**Target band gap of ZrHf3Se2S6 (Pm) and the biaxial strain in the (001) plane that yields it**

We search for the biaxial strain in the (001) plane at which the band gap of ZrHf3Se2S6 (Pm) reaches 0.719 eV within 0.008 eV, using PBE+D3(BJ) calculations in GPAW. The available settings are limited to 0, +1.5, +3 and +4.5 %.

Our starting point is 0 %, with a result of 0.568 eV. Since the first run starts from the edge of the range and gives too low a value, the search can only move one way. The run with +3 % follows and gives 0.681 eV. A linear estimate from the last two runs places the target near +4.0 %. We run the closest available setting, +4.5 %, and obtain 0.718 eV. This satisfies the tolerance, and the search concludes.

We summarize all of these runs in the table below, listed in the order in which they ran.

| strain (%) | band gap (eV) |
|---|---|
| 0 | 0.568 |
| 3 | 0.681 |
| 4.5 | 0.718 |